# The density of PbO2 (Pa-3) as a function of strain along [111] under uniaxial stress

The question here concerns PbO2 (Pa-3): for what strain along [111] under uniaxial stress is its density equal to 10.154 g/cm³, within 0.009 g/cm³? I address it with r2SCAN, as implemented in VASP. Calculations are available only at the following settings: 0, +1, +2 and +3 %.

At 0 %, the starting point, the result is 10.217 g/cm³. It is known that stretching a crystal usually lowers its density. With the current value too high, this points me towards +1 %, where the result is 10.175 g/cm³.

That step was in the right direction but too short. The next run, further on at +3 %, gives 10.083 g/cm³. The target thus lies between the results at +1 % and +3 %, so I tried +2 %, which lies between them. It gives 10.130 g/cm³. The search ends without a setting that satisfies the tolerance. I find the target of 10.154 g/cm³ enclosed by the results of the neighbouring settings +1 % and +2 %, yet both miss it by too much. The closest result is 10.175 g/cm³, for +1 %. Interpolating linearly between the two, I estimate that the target would be reached at about +1.5 %.